## A search among crystals of space group P4/mmm for a prescribed transverse speed of sound

Calculations with PBEsol, performed in GPAW 26.7.0 for one candidate at a time, are used to find which of 11 crystals of space group P4/mmm has a transverse speed of sound of 3.133 km/s to within 0.100 km/s.

The candidates and their mean nearest-neighbour distance, as known from earlier calculations, are given in the table below.

| candidate | mean nearest-neighbour distance (Å) |
|---|---|
| TaWC2 | 2.1953 |
| TiAl5Ir | 2.5832 |
| TaVC2 | 2.1538 |
| BaPbBi2 | 3.5652 |
| AgRu3 | 2.6421 |
| Ti2CuRu | 2.6323 |
| ZrHfCN | 2.2890 |
| FeRu | 2.5439 |
| Ru2SiGe | 2.5483 |
| ZnPt | 2.6525 |
| TiNbCN | 2.1673 |

For crystals of space group P4/mmm, earlier results indicate that the transverse speed of sound is mostly lower where the mean nearest-neighbour distance is larger. This trend is used to choose the next candidate.

The search begins with TaWC2, which gives 3.784 km/s. Since the result is too high, the search moves to a larger mean nearest-neighbour distance. The candidate FeRu, whose mean nearest-neighbour distance is 2.5439 Å, gives 4.081 km/s. The result for FeRu moved away from the target, contrary to the rule of thumb. The mean nearest-neighbour distance is evidently not the only factor, and the search continues. As the result exceeds the target, the next candidate should have a larger mean nearest-neighbour distance. ZnPt, at 2.6525 Å, is chosen and yields 2.178 km/s. Drawing a straight line through the two most recent results, one expects the target at a mean nearest-neighbour distance of roughly 2.5980 Å. Among those left, TiAl5Ir (2.5832 Å) is nearest, and its result is 3.506 km/s. The value is above the target. A larger mean nearest-neighbour distance is therefore sought, and AgRu3 (2.6421 Å) is calculated next, giving 3.106 km/s. The calculation for AgRu3 gives 3.106 km/s, which meets the target. The search thus ends after five runs.